The formation energy of GaInN2 (Pm) as a function of share of Ga replaced by Al

At which share of Ga replaced by Al does the formation energy of GaInN2 (Pm) reach -0.23 eV/atom, within 0.02 eV/atom? This is answered by calculations with PBE in VASP 6.6.1. Calculations are available only at the following settings: 0, 25, 50, 75 and 100 %.

The search starts at 100 %. The result there is -0.56 eV/atom. Since the first run sat at the end of the available range and fell short of the target, the remaining candidates all lie on one side. 75 % is taken next and yields -0.45 eV/atom. A straight line through the last two points puts the target near 25 %. We run at 25 %, the nearest available setting, and obtain -0.24 eV/atom. The result lies within the tolerance of the target value, and the search stops after three runs.